At which biaxial strain in the (0001) plane does the volume per atom of VN (P6_3/mmc) reach 8.89 Å³, within 0.01 Å³? PBE calculations in VASP 6.6.1 are used to find out. Runs are available only at 0, +0.5, +1 and +1.5 %.

Run 1 at 0 %: 8.68 Å³.
The result so far is too low. Since stretching a crystal usually gives it more volume, the next run uses +0.5 %, which gives 8.75 Å³.
From the last two runs, a straight line places the target at roughly +1.50 %, so the nearest available setting, +1.5 %, is run next and gives 8.89 Å³.
The result matches the target of 8.89 Å³ within the tolerance, so the search stops after three runs.